## Finding a target transverse speed of sound among crystals that contain zinc

The runs below search 14 crystals that contain zinc for one whose transverse speed of sound is 3.240 km/s, allowing 0.080 km/s either way. Each run covers one candidate and uses MACE-MPA-0 in MACE. The search uses the mean atomic mass of each candidate, already known and given in this table.

```
candidate,structure,mean atomic mass (u)
La2ZnMo3O10,I-4m2,49.4
Zn2CdHgS4,Cm,71.5
Zn4TeSe2O,P-42m,70.4
Mg5ZnTeSe3S2,Pm,51.3
ZnPbCl6,R-3,60.7
Zn5CuO6,Cm,40.5
Mg6ZnS7,R-3m,31.1
Zn2CdTeS2,Imm2,72.5
MgZn2CuO4,Cm,35.3
MgZn3Cd2O6,P3m1,45.1
LiZnN,half-Heusler,28.8
Zn3TeSeS,Imm2,72.5
ZnGaCuIr,I-4m2,97.7
ZnGeCl6,R-3,43.8
```

Within crystals that contain zinc, previous results show an opposite trend between the two properties: as the mean atomic mass increases, the transverse speed of sound mostly decreases. The next candidate is chosen with this in mind.

For the first candidate, MgZn3Cd2O6, the calculation gives 2.303 km/s.

That is below the target. The next candidate therefore has a lower mean atomic mass: LiZnN, at 28.8 u, which gives 4.077 km/s.

A linear estimate from the last two results places the target near a mean atomic mass of 36.5 u. The closest remaining candidate is MgZn2CuO4, at 35.3 u. It gives 2.619 km/s.

By a linear estimate from the last two results, the target corresponds to a mean atomic mass near 32.5 u. The closest remaining candidate is Mg6ZnS7 (31.1 u), which yields 3.848 km/s.

This search did not find a matching crystal in four runs. Its results, read together with the search rule, place the wanted mean atomic mass between 31.1 u and 35.3 u. No untried candidate has a mean atomic mass within those bounds. The closest value obtained was 3.848 km/s, for Mg6ZnS7.